Target uniaxial stress of Cs2PtCl6 (Fm-3m): scan over strain along [001] under uniaxial stress

The question was at which strain along [001] under uniaxial stress the uniaxial stress of Cs2PtCl6 (Fm-3m) would come to −0.17 GPa, with a tolerance of 0.02 GPa. Calculations with PBE in the unnamed plane-wave code were used to answer it. The available settings were -1.5, -0.75, +0.75 and +1.5 %, and no runs were made at other values.

The first run, at +1.5 %, gave 0.16 GPa.

The value at that point was too high. Since more stretching needs more tensile stress, the next run used +0.75 %, which gave 0.08 GPa.

A linear estimate from the last two runs put the target at about −1.59 %, so we ran at −1.5 %, the closest setting available. It gave −0.16 GPa.

This met the requirement, and no further runs were made.